### Finding the pressure that sets the band gap of LaScO3 (P3m1)

Which pressure brings the band gap of LaScO3 (P3m1) to 4.065 eV within 0.010 eV? Runs with r2SCAN in VASP answer this. The search is limited to 0, 4, 8 and 16 GPa. Runs at other settings are not possible.

Starting at 0 GPa yields 3.960 eV. The first run used an end setting and gave a value that was too low. Only settings on one side remain. The next is 8 GPa, which gives 4.094 eV. At 0 GPa and 8 GPa the value is on opposite sides of the target. A run at 4 GPa gives 4.038 eV. Neighbouring settings 4 GPa and 8 GPa bracket the target of 4.065 eV. Neither result is close enough. The nearer one is 4 GPa, with 4.038 eV. A straight line between them meets the target at about 5.9 GPa.